**Matching a target elastic constant C44 within crystals that contain strontium**

The question here is which of 12 crystals that contain strontium has an elastic constant C44 of 14 GPa, within 3 GPa. We calculate the elastic constant C44 for one candidate at a time with SevenNet-l3i5 in SevenNet. We start from the formation energy of the candidates, which earlier calculations have already provided.

```
candidate    structure  formation energy (eV/atom)
SrCa2N2          P-3m1                     −0.6921
SrCa2Sb2         P-3m1                     −1.0121
SrMg2Bi2         P-3m1                     −0.5588
Sr2ZrTiO6       P4/mmm                     −3.1459
SrCa2As2         P-3m1                     −1.1694
Sr2ZrRuO6       P4/mmm                     −2.4603
BaSr2Hf3O9      P4/mmm                     −3.3721
SrZrNi4Si4        P4mm                     −0.6743
Sr3LiSbO6         R-3c                     −2.4025
SrSn2Sb2         P-3m1                     −0.3020
Sr2Cu2SeSF2       P4mm                     −2.0711
SrCa2P2          P-3m1                     −1.1339
```

Among crystals that contain strontium, a higher formation energy has mostly gone together with a lower elastic constant C44 in earlier results, which helps guide the choice here.

The first candidate is Sr3LiSbO6, and its elastic constant C44 comes out as 40 GPa. The result is above the target, so we move to a higher formation energy and try SrCa2As2, at −1.1694 eV/atom. It gives 26 GPa. Too high, so the next candidate should have a higher formation energy. We take SrZrNi4Si4 (−0.6743 eV/atom) and get 48 GPa. The result for SrZrNi4Si4 moved away from the target, against the rule of thumb, so the formation energy is not all that counts here. We carry on with the search. To bring the value down, we choose a crystal with a higher formation energy, namely SrSn2Sb2 (−0.3020 eV/atom). The result is 9 GPa. A linear estimate based on the last two results lands at a formation energy of about −0.3497 eV/atom. The nearest remaining candidate, SrMg2Bi2 (−0.5588 eV/atom), gives 14 GPa. This crystal meets the target of 14 GPa within the tolerance, and the search ends.